Finding a crystal with the right bulk modulus among crystals that contain strontium

Which of these 17 crystals that contain strontium has a bulk modulus of 137.69 GPa? We accept anything within 3.00 GPa and check candidates one by one with PET-MAD-S 1.6 calculations in UPET. Earlier calculations give us the mean nearest-neighbour distance of every candidate, as listed here:

```
candidate       structure  mean nearest-neighbour distance (Å)
SrCaPI             P4/mmm                                3.073
SrHgN            P4_2/mmc                                2.357
BaSr2Pt3Sb3           R32                                2.915
Sr2Al3Ge3PbH3          R3                                2.113
SrBi3          Cu3Au type                                3.569
SrCaPCl            P4/mmm                                2.869
SrAgSeCl           P4/nmm                                2.857
SrAgBiSe3          P2_1/m                                2.863
SrTl2PbI6            C2/m                                3.298
RbSr2AsI2           P-6m2                                3.355
SrMg2P2             P-3m1                                2.706
SrCdF4             P4/nmm                                2.401
Sr2Y2P2C            P-6m2                                2.763
Sr4AlIn3Sn4          P3m1                                3.038
Sr2LuVO6           P4/mmm                                2.113
SrCaPBr            P4/mmm                                2.943
Sr2TlAsI2           P-6m2                                3.320
```

Among crystals that contain strontium, earlier results show that a larger mean nearest-neighbour distance mostly comes with a lower bulk modulus. This guides which candidate we try next.

The first candidate is SrMg2P2, which gives 53.77 GPa. With the value below the target, Sr2LuVO6 is tried next for its smaller mean nearest-neighbour distance of 2.113 Å. The result is 138.44 GPa. That matches the target of 137.69 GPa, and we can stop after two runs.